The task: find the biaxial strain in the (001) plane at which MgZnSiO4 (Imma) has a strain normal to the plane of −1.35 %, give or take 0.20 %. Each trial is a rigid-ion Morse calculation run in LAMMPS 22 Jul 2025. The available settings are limited to -1.6, -0.8, +0.8 and +1.6 %.

The first run, at +0.8 %, gives −0.91 %.

So far the result is too high. Here it helps that a crystal that is stretched in a plane usually gets thinner across it. Following that, we move to +1.6 %, which gives −1.85 %.

Neither +0.8 % nor +1.6 % gives a result within the tolerance, although the target of −1.35 % lies between them and they are neighbouring settings. The nearer one is +0.8 %, at −0.91 %. If we join the two results with a straight line, the target is reached at about +1.17 %.